For Al4Sb3P (P-43m), the lattice parameter a depends on the share of Sb replaced by As. Runs with PET-OMat-S in UPET are used to find where it equals 5.6683 Å, within 0.0200 Å. The settings open to calculation are 0, 33.3, 66.7 and 100 %.

The first run, at 66.7 %, gives 5.8005 Å. This is too high. One run does not show which way to go, so a second run follows at 100 %. It gives 5.6748 Å. The result falls within the tolerance around the target. The search is complete after two runs.